The aim is a density of 5.50 g/cm³ for ZnIn2Te4 (I-4), within 0.01 g/cm³, and the setting to vary is the biaxial strain in the (001) plane. Each run is a PET-MAD-S 1.6 calculation in UPET. The runs I have available cover -1.6, -0.8, 0, +0.8 and +1.6 % and nothing in between.

My first calculation is at 0 %. It gives 5.59 g/cm³.

The current result is too high. I use the fact that stretching a crystal usually lowers its density, so +0.8 % is the natural next step. It gives 5.55 g/cm³.

A linear estimate based on the last two runs points to about +1.80 %. At +1.6 %, the nearest available setting, the result is 5.50 g/cm³.

That is within the tolerance, so I stop here.